I looked for the biaxial strain in the (0001) plane that brings the minimum direct gap of Y3Sc3InN7 (R3m) to 1.182 eV, within 0.009 eV, using r2SCAN in VASP 6.6.1. The structures themselves come from an earlier relaxation with PBEsol, not with the method used here. The calculations can only be done at -1.5, -0.75, 0, +0.75 and +1.5 %. Any answer has to come from that set.

First run: 0 %, giving 1.286 eV.

Too high. With only one point it isn't clear which way to move, so I tried +1.5 % next and got 1.372 eV.

Going by a straight line through the previous two points, the target should be near -1.81 %. At -1.5 %, the nearest setting on offer, the result is 1.184 eV.

That sits within the tolerance of the target, so no further runs are needed. Total: three runs.